# Finding the share of I replaced by Cl at which CsSnI3 (cubic perovskite) reaches a given formation energy

The formation energy of CsSnI3 (cubic perovskite) should reach -1.339 eV/atom, within 0.020 eV/atom. The share of I replaced by Cl needed for this is found from PBEsol calculations in VASP. Calculations are available only at the following settings: 0, 33.3, 66.7 and 100 %.

The run at 33.3 % comes first and gives -1.223 eV/atom. Since the value is too high and its trend unknown, a second run is made at 100 %. It yields -1.478 eV/atom.

Drawing a straight line through the last two results puts the target near 64 %. At 66.7 %, the nearest setting, the value is -1.338 eV/atom. With this value inside the tolerance, the search is complete after three runs.

All runs, in the order performed, are collected in the table below.

| share replaced (%) | formation energy (eV/atom) |
|---|---|
| 33.3 | -1.223 |
| 100 | -1.478 |
| 66.7 | -1.338 |